The task is to find the strain along [110] under uniaxial stress that brings the transverse strain of SnO (P4/nmm) to -0.157 %, within 0.040 %. Each run is a calculation with LDA in CP2K. Runs are possible only at the settings -2.4, -1.2, +1.2 and +2.4 %.

At -2.4 %, the calculation gives 0.359 %.

We have a value that is too high. It is known that a crystal that is stretched in one direction usually shrinks across it. That points the search toward +1.2 %. With +1.2 % we obtain -0.181 %.

The value matches the target within the tolerance. The search is complete after two runs.

A finer estimate by interpolation puts exactly -0.157 % at about +1.04 %.